Which of 11 crystals of space group P2_1/c has a band gap of 4.1 eV, within 0.2 eV? We calculate the band gap with HSE06@PBE in GPAW, one candidate at a time. The geometry of each crystal comes from an earlier relaxation with PBEsol, a separate method.

Here is the mean atomic mass of each candidate, known before the search begins.

| candidate | mean atomic mass (u) |
|---|---|
| NaLa2TaO6 | 57.8 |
| NaAuCl4 | 60.3 |
| IrP2 | 84.7 |
| CaLa2ZrO6 | 50.5 |
| Bi2O3 | 93.2 |
| SrSiN2 | 35.9 |
| YTaO4 | 55.6 |
| HfZn2SnO6 | 52.4 |
| KHSO4 | 19.5 |
| KAgO2 | 44.7 |
| CsBSe3 | 76.1 |

When we look at earlier results for crystals of space group P2_1/c, a higher mean atomic mass tends to go with a smaller band gap. That gives us a sensible way to choose. To begin, we take Bi2O3, which gives 3.1 eV. The result is below the target. Following the rule of thumb, we move to a lower mean atomic mass and choose IrP2 (84.7 u), which gives 1.3 eV. The result for IrP2 moved away from the target, against the rule of thumb. So the mean atomic mass is not all that counts, and we go on with the search. Since the value falls short, we look for a lower mean atomic mass. HfZn2SnO6 has 52.4 u, and its result is 4.2 eV. This lies within the tolerance, so the search ends with this crystal.